# Pressure as a control on the volume per atom of Pt2Si (P6_3/mmc)

We want the volume per atom of Pt2Si (P6_3/mmc) at 13.88 Å³, within 0.05 Å³. Calculations with r2SCAN+rVV10 in VASP tell us which pressure achieves this. We restrict the search to 0, 4, 8, 12 and 16 GPa, since these are the only settings at which a run is possible.

Our first setting is 0 GPa. It gives 14.86 Å³. The last value is too high, and pressure lowers the volume per atom. So we step to 8 GPa, where the calculation returns 14.25 Å³. We fit a straight line to the last two runs and read off about 12.9 GPa. The run at 12 GPa, nearest to that, gives 14.01 Å³. A straight line through the last two runs reaches the target at about 14.2 GPa. The nearest available setting is 16 GPa, which gives 13.74 Å³. We find no setting within the tolerance. The results for 12 GPa and 16 GPa enclose the target, 13.88 Å³, and 12 GPa lies closest at 14.01 Å³. Drawing a straight line between the two, we estimate the target at about 13.9 GPa.